Calculations with Stillinger-Weber in LAMMPS were used to find the share of Cd replaced by Hg giving ZnCd3S4 (Amm2) a volume per atom of 23.602 Å³, within 0.010 Å³. The set of settings was fixed in advance at 0, 33.3, 66.7 and 100 %, so runs could be made at these values only.

A first run at 66.7 % gave 23.658 Å³. Too high so far. One run alone could not show the direction, and a second was made at 0 %, with 23.513 Å³. From the last two runs, a linear estimate pointed to about 41 %. At 33.3 %, the nearest setting available, the result was 23.605 Å³. The result fell within the tolerance, and no further runs were needed.